### Pressure needed for a chosen lattice parameter c in Al2SeS (P-6m2)

This entry tracks a search for the pressure that brings the lattice parameter c of Al2SeS (P-6m2) to 15.05 Å, within 0.04 Å, using LDA calculations in GPAW. Calculations are available only at the following settings: 0, 1, 2 and 4 GPa.

Starting from 0 GPa, the first result is 15.82 Å.
The value so far is too high. Since pressure usually shortens the lattice parameters, the next setting to try is 2 GPa, which gives 15.31 Å.
That moved toward the target without reaching it. Going further, to 4 GPa, gives 15.04 Å.
That is close enough to the target of 15.05 Å, and the search ends.
An interpolation between the runs puts the point where the value equals 15.05 Å at about 3.93 GPa.